This part of the data set asks at which strain along [110] under uniaxial stress the volume per atom of TiAl (P4/mmm) reaches 16.65 Å³, within 0.01 Å³. The answer comes from calculations with EAM in LAMMPS 22 Jul 2025. Within this data set, results can only be looked up at -2.4, -1.6, -0.8 and 0 %.

The first run, at 0 %, gives 16.73 Å³. We know that stretching a crystal usually gives it more volume. With the value so far too high, the next run is placed at -0.8 %. It gives 16.69 Å³.

A straight line through the last two runs reaches the target at about -1.60 %. The nearest available setting is -1.6 %, which gives 16.65 Å³. That lies close enough to the target of 16.65 Å³, so no further runs are needed.